At which thickness of a film with (11-20) faces does the mean nearest-neighbour distance of CdZnS2 (P3m1) reach 2.3485 Å, within 0.0020 Å? Calculations with PET-OMat-S+D3(BJ) in UPET answer this. The choice of setting is limited to 3.9, 5.9, 7.9 and 9.8 Å.

First run: 7.9 Å. Result: 2.3685 Å. The result is too high. To find which way to go, the next run is at 3.9 Å. It gives 2.3491 Å. The value lies within the tolerance, so we stop.